Looking for the share of In replaced by Al that gives GaInN2 (R-3m) the wanted volume per atom

Looking for the share of In replaced by Al that puts the volume per atom of GaInN2 (R-3m) at 10.21 Å³ to within 0.10 Å³, using r2SCAN+D3(BJ) calculations in the unnamed plane-wave code. The available settings are limited to 0, 33.3, 66.7 and 100 %, and the answer must be sought among these.

Run 1 at 0 % gives 10.87 Å³. Since the first run already used an extreme setting and its value was too high, the search can only move one way. 33.3 % is next and gives 10.22 Å³. That matches 10.21 Å³ within the tolerance. Search finished.